In this example we had 11 crystals that contain bismuth and wanted to find one with an elastic constant C33 of 122 GPa, within 6 GPa. We calculated the elastic constant C33 with SevenNet-l3i5 in SevenNet, one candidate at a time. Earlier calculations had given us the formation energy for each candidate. The table below lists them.

| candidate | formation energy (eV/atom) |
|---|---|
| LuYBi2O6 (P3m1) | -2.32 |
| AgBiTeO (P4/nmm) | -0.59 |
| AlIn3Bi2P2 (R3m) | -0.03 |
| AlInBiP (P3m1) | -0.10 |
| TlBiSeO (P4/mmm) | -0.22 |
| Ba2NbBiO6 (P4/mmm) | -2.30 |
| Mn3Ni3BiP2 (P-6) | -0.28 |
| BaRuBi2 (I4/mmm) | -0.35 |
| CaMg2Bi2 (P-3m1) | -0.52 |
| NbCu2BiO6 (R-3) | -1.31 |
| KNb2BiO6 (P4/mmm) | -2.03 |

Among crystals that contain bismuth, a higher formation energy had mostly gone together with a lower elastic constant C33 in earlier results. This pattern helped us decide which candidate to try.

1. Our first calculation was for CaMg2Bi2, which gave 56 GPa.
2. Since the value was too low, the next candidate needed a lower formation energy. We took KNb2BiO6 (-2.03 eV/atom), which gave 303 GPa.
3. The last value was too high, so we looked for a higher formation energy. With -0.59 eV/atom, AgBiTeO fit, and it gave 84 GPa.
4. Too low. We moved to a crystal with a lower formation energy and chose NbCu2BiO6, at -1.31 eV/atom. Its result was 110 GPa.

At this point the search stopped without a match. Based on the results so far and the rule that guided the search, the crystal we wanted should have had a formation energy between -2.03 eV/atom and -1.31 eV/atom, but none of the untried candidates fell in that range. The closest result came from NbCu2BiO6, with 110 GPa.